## Step by step: reaching a chosen volume per atom in SrF2 (fluorite) by changing the biaxial strain in the (001) plane

Here we search for the biaxial strain in the (001) plane that gives SrF2 (fluorite) a volume per atom of 15.649 Å³, with a tolerance of 0.040 Å³, by running PBE+D3(BJ) calculations in Quantum ESPRESSO. Runs are available at -3.6, -2.4, -1.2 and 0 % and at no other settings.

A first calculation at 0 % yields 16.397 Å³.

The value so far is too high. We know that stretching a crystal usually gives it more volume, so the next setting to try is -1.2 %. It gives 16.145 Å³.

From a linear estimate through the last two runs we get about -3.6 %, so we run at the nearest available setting, -3.6 %. It gives 15.654 Å³.

That is within the tolerance, and no further runs are needed.

The runs described so far are summarised below, in the order in which they were done.

```
strain (%)  volume per atom (Å³)
0                         16.397
-1.2                      16.145
-3.6                      15.654
```